At which biaxial strain in the (0001) plane does the minimum direct gap of GeSn2Se6 (P-31m) reach 0.72 eV, within 0.02 eV? Calculations with r2SCAN+D3(BJ) in VASP 6.6.1 answer this. Calculations are available only at the following settings: -1.2, 0, +1.2 and +2.4 %.

At 0 %, the first calculation gives 1.03 eV. This lies above the target. To learn which way the value moves, we add a run at -1.2 %, and it gives 1.07 eV.

Moving in that direction made things worse, so we try +2.4 % on the opposite side and obtain 0.71 eV. The search therefore ends after three runs, since the result is within the tolerance. An interpolation between the runs places a value of exactly 0.72 eV at roughly +2.32 %.

The following table gathers every run from this section, in the order in which it was performed.

| strain (%) | minimum direct gap (eV) |
|---|---|
| 0 | 1.03 |
| -1.2 | 1.07 |
| 2.4 | 0.71 |